# The biaxial strain in the (001) plane required for a target band gap of GeSnSeS (P2_1/m)

The band gap of GeSnSeS (P2_1/m) should reach 1.154 eV, within 0.030 eV. The biaxial strain in the (001) plane needed for this is found from r2SCAN+rVV10 calculations in VASP. Calculations are available only at the following settings: -2, -1, 0, +1 and +2 %.

The run at 0 % comes first and gives 1.009 eV. The result lies below the target, and one run cannot show which way to move. The run at +2 % gives 1.228 eV. The last two runs, joined by a straight line, meet the target at about +1.3 %. The run at +1 %, the nearest available, gives 1.149 eV. With this value inside the tolerance, the search is complete after three runs.